**Search among films with (001) faces that contain carbon for a target surface energy**

Goal: find among 12 films with (001) faces that contain carbon a crystal whose surface energy is 1.63 J/m², within 0.08 J/m². Each candidate was calculated separately with PBE in VASP.

Values of mean nearest-neighbour distance for all candidates were available from earlier calculations:

```
candidate      crystal structure    film  mean nearest-neighbour distance (Å)
CaC2(001)                   Cmcm   7.1 Å                                1.718
Hf5CN4(001)                 I4/m   6.8 Å                                2.214
Zr2HfCN2(001)               Immm   9.8 Å                                2.225
MgC2(001)                 I4/mmm   5.6 Å                                1.576
TaNb2C3(001)              I4/mmm  13.4 Å                                2.181
TiTa2C3(001)                Immm   4.7 Å                                2.170
Hf3CN2(001)               I4/mmm  20.7 Å                                2.251
Nb3CN2(001)                 Immm   9.5 Å                                2.138
PbCO3(001)                  Pnma  17.1 Å                                1.553
HfC(001)               rock salt  16.3 Å                                2.283
Li2CO3(001)                 C2/c   8.7 Å                                1.495
Zr3CN2(001)               I4/mmm  20.9 Å                                2.282
```

Earlier results for films with (001) faces that contain carbon showed that those with a larger mean nearest-neighbour distance mostly have a higher surface energy. This guided the choice of candidates.

The search began with PbCO3(001). Its surface energy was 0.25 J/m². Too low. The next candidate, TiTa2C3(001), had a larger mean nearest-neighbour distance of 2.170 Å and came out at 3.82 J/m². A linear estimate gave about 1.792 Å for the mean nearest-neighbour distance. The closest candidate left was CaC2(001), with 1.718 Å, and it came out at 1.09 J/m². The result fell short of the target, so we went to Nb3CN2(001), whose mean nearest-neighbour distance of 2.138 Å is larger. It gave 1.75 J/m². The search was closed after four runs without finding a suitable crystal. To reach 1.63 J/m², the mean nearest-neighbour distance would have had to lie between 1.718 Å and 2.138 Å, going by the rule and the results obtained. The untried candidates all fell outside this range. The closest value recorded was 1.75 J/m², for Nb3CN2(001).